Progress on matching a set bulk modulus among crystals that contain aluminium

Which of 11 crystals that contain aluminium has a bulk modulus of 74 GPa, within 7 GPa? To answer this, we calculated the bulk modulus of the candidates one at a time, with PBE in GPAW 26.7.0. As a starting point, the formation energy of each candidate, obtained in earlier calculations, is given in the table below.

| candidate | structure | formation energy (eV/atom) |
|---|---|---|
| Al3As2P | Cmc2_1 | −0.53 |
| GaAlAs2 | P3m1 | −0.41 |
| AlAg3 | Cu3Au type | −0.06 |
| Al2GaInSe6 | R3 | −0.60 |
| AlGa2As3 | P3m1 | −0.39 |
| BaAlGa | P-6m2 | −0.34 |
| ScAl3N4 | Pm-3m | −1.21 |
| GaAlAs2 | P-4m2 | −0.41 |
| TaAlRu2 | Heusler | −0.71 |
| Al2BiAs | P-4m2 | −0.15 |
| LiAl3 | I4/mmm | −0.09 |

For crystals that contain aluminium, previous results indicate that the bulk modulus tends to be lower where the formation energy is higher, and the choice of the next candidate followed this trend.

For GaAlAs2 (P3m1), the first candidate, the bulk modulus turned out to be 65 GPa. As that fell short of the target, Al3As2P followed, a crystal with a lower formation energy (−0.53 eV/atom), and it gave 72 GPa. With this result the sought crystal had been found, and no further candidates were examined.